Adjusting biaxial strain in the (100) plane to set the minimum direct gap of AgSbCl4 (C2/m)

Target: minimum direct gap of AgSbCl4 (C2/m) equal to 1.46 eV, tolerance 0.01 eV. Variable: biaxial strain in the (100) plane. Method: vdW-DF-cx. Program: SIESTA. Runs are available only at the following settings: 0, +1, +2 and +3 %.

Starting at 0 %, the result is 1.51 eV. First run: boundary setting, value too high. Consequently only one direction is open. The next run, with +1 %, returns 1.46 eV. This value lies within the tolerance around the target of 1.46 eV, so the search stops here.